A minimum direct gap of 1.07 eV, within 0.10 eV, was sought among 12 crystals that contain tin by calculating one candidate at a time with r2SCAN in the unnamed code. The candidates are listed below together with their volume per atom, as determined in earlier calculations.

```
candidate          structure  volume per atom (Å³)
CsSnCl3     cubic perovskite                 34.68
HfSn3O8                 Immm                 12.24
Hf3SnO8                 Immm                 12.47
Cd2SnO4                 Pbam                 12.68
WSnO5                     Pm                 13.51
Sn2Bi2O7               Fd-3m                 13.63
SrSnS3                  Pnma                 22.98
Hf2SnO6                P-3m1                 10.82
Lu2SnTe                I-42d                 39.48
SrCaHfSnO6              Pmmm                 13.47
TiSi2SnO8               Cmmm                  9.46
Si3Sn9O16               C222                 14.38
```

Among crystals that contain tin, a larger volume per atom has been found in earlier results to go mostly with a smaller minimum direct gap, and the choice of candidates was guided accordingly.

First, Si3Sn9O16 was calculated, yielding a minimum direct gap of 1.56 eV. Too high a result led to the choice of a crystal with a larger volume per atom, namely CsSnCl3 (34.68 Å³), which yielded 1.03 eV. The search was accordingly concluded, this crystal being the one that was looked for.